Goal: a transverse speed of sound of 3.80 km/s, within 0.06 km/s. Candidates: 12 crystals that contain indium. Method: r2SCAN in the unnamed plane-wave code, one candidate per run.

Each candidate's volume per atom has been calculated before. The values are listed below.

| candidate | volume per atom (Å³) |
|---|---|
| Lu3InN4 (I4/mmm) | 13.2 |
| ScIn2Cu3O6 (C2/m) | 13.4 |
| ScInCu2O4 (P-3m1) | 13.2 |
| Sc2AlInN4 (Pmmm) | 11.0 |
| GaInS3 (R3c) | 20.2 |
| ScInN2 (Cm) | 14.9 |
| K2InAgCl6 (Fm-3m) | 27.8 |
| Al5InAs6 (Pmm2) | 23.7 |
| AlGaInP3 (P6_3mc) | 22.1 |
| InAlN2 (P3m1) | 12.9 |
| In6AsN5 (P31m) | 17.2 |
| AlInCu2Se4 (I-4) | 23.1 |

Among crystals that contain indium, earlier results link volume per atom and transverse speed of sound: those with a larger volume per atom mostly have a lower transverse speed of sound. This helps us pick.

1. First candidate: ScInN2. Result: 3.04 km/s.
2. The result is below the target. Next: a crystal with a smaller volume per atom, namely InAlN2 (12.9 Å³). Result: 3.80 km/s.

So the search ends with this crystal, close enough to 3.80 km/s.